Adjusting the pressure to bring ZnO (wurtzite) to a target volume per atom

Search for the pressure that brings the volume per atom of ZnO (wurtzite) to 11.6 Å³, within 0.1 Å³, using r2SCAN calculations in VASP 6.6.1. Only 0, 4, 8 and 12 GPa can be run, and nothing else is available.

At 12 GPa the result is 11.1 Å³. The result is too low, and pressure lowers the volume per atom. Moved to 4 GPa accordingly, which gives 11.6 Å³. This is close enough to 11.6 Å³, so the search ends here, after two runs.